We search 9 crystals of three elements for a minimum direct gap of 1.725 eV, within 0.100 eV. The calculations use PBEsol in VASP 6.6.1. One candidate is done at a time. Structures: relaxed first with PBE, a separate method. Known beforehand: the mean atomic mass of every candidate.

```
candidate         mean atomic mass (u)
Zr3SiO8 (P-4m2)                   35.8
MgZn2Se3 (P3m1)                   65.3
MgHgS2 (Cm)                       72.3
Tl3I2Br (P-6m2)                  157.8
Mg4Ta2O9 (P-3c1)                  40.2
SrCO3 (Pnma)                      29.5
Ti2Sn3O10 (Cmm2)                  40.8
SrHfO3 (I4/mcm)                   62.8
MgZn2Te3 (Pmm2)                   89.6
```

Earlier data on crystals of three elements help here. Those with a higher mean atomic mass tend to have a smaller minimum direct gap. So the mean atomic mass points to the next candidate.

1. Start with MgHgS2. Result: 0.846 eV.
2. Too low. Next comes a crystal with a lower mean atomic mass, Ti2Sn3O10 (40.8 u). Result: 1.691 eV.

That is close enough to 1.725 eV. This crystal is the answer.